### Finding the pressure at which ZrHfO4 (R-3m) reaches the wanted mean nearest-neighbour distance

Goal: the pressure at which the mean nearest-neighbour distance of ZrHfO4 (R-3m) reaches 2.170 Å, within 0.001 Å. Calculations with AM05 in SIESTA answer this. Calculations can be run at 0, 1.5, 3, 4.5 and 6 GPa and at no other settings.

The first result, at 1.5 GPa, is 2.180 Å. It is known that pressure usually brings the atoms closer together. With the value too high, the next setting is 3 GPa, and it gives 2.175 Å.

The last two runs, joined by a straight line, point to about 4.5 GPa. The nearest setting available is 4.5 GPa, which gives 2.171 Å. That lies within tolerance of the target of 2.170 Å. The search ends after three runs.